A step-by-step search among crystals that contain nickel for a target density

The target is a density of 10.5 g/cm³, with a tolerance of 0.2 g/cm³. There are 12 crystals that contain nickel to choose from. We calculate them one at a time, with PET-OMat-S in UPET 0.3.1.

Each candidate has a known mean atomic mass. The following table lists them.

| candidate | mean atomic mass (u) |
|---|---|
| Co2NiIr (R-3m) | 92.2 |
| Al10NiW (P312) | 42.7 |
| CoNi (P2/m) | 58.8 |
| FeNi2TeO6 (R3) | 39.7 |
| Fe3CoNiPd (Cm) | 65.3 |
| AlNiCuAu (F-43m) | 86.5 |
| NiCuRuMo (F-43m) | 79.8 |
| Ni4Pt3IrSi8 (Pm) | 77.3 |
| Mn2CoNi (Pmmm) | 56.9 |
| Ni3Mo (Pmmn) | 68.0 |
| NiCu (WC type) | 61.1 |
| Mn2FeNi (P4/mmm) | 56.1 |

Earlier work on crystals that contain nickel gives us a hint. If the mean atomic mass is higher, the density is mostly higher as well. We follow this hint when choosing.

We start with FeNi2TeO6. The calculation gives 6.0 g/cm³. This falls short of the target. Next we look for a higher mean atomic mass. We take Ni4Pt3IrSi8, whose mean atomic mass is 77.3 u. It yields 9.3 g/cm³. By a straight line through the last two points, the target lies near 91.0 u in mean atomic mass. Co2NiIr (92.2 u) is nearest and gives 12.6 g/cm³. A straight line through the last two results puts the target at a mean atomic mass of about 82.7 u. Of the remaining candidates, NiCuRuMo comes nearest (79.8 u), and it gives 10.0 g/cm³. A linear estimate from the last two results places the target near a mean atomic mass of 82.2 u. The closest remaining candidate is AlNiCuAu, at 86.5 u, giving 10.5 g/cm³. So this crystal matches the target of 10.5 g/cm³. We can stop the search now.